Tuning the density of NaMnAs (P4/nmm) by biaxial strain in the (110) plane

I need the biaxial strain in the (110) plane at which NaMnAs (P4/nmm) has a density of 4.464 g/cm³, with a tolerance of 0.020 g/cm³. To find it I ran PBEsol calculations in Quantum ESPRESSO at several settings. I can run the calculation at -2.4, -1.2, 0, +1.2 and +2.4 % and at no other setting.

Starting point: 0 %, with a result of 4.421 g/cm³.

Status: the value is too low. From physics, stretching a crystal usually lowers its density. I therefore ran -1.2 % next, which returned 4.505 g/cm³. I have to report that none of the settings fits. -1.2 % and 0 % are neighbours and bracket 4.464 g/cm³, but both are outside tolerance. Of the two, -1.2 % is closer at 4.505 g/cm³. A linear estimate between them gives about -0.6 %.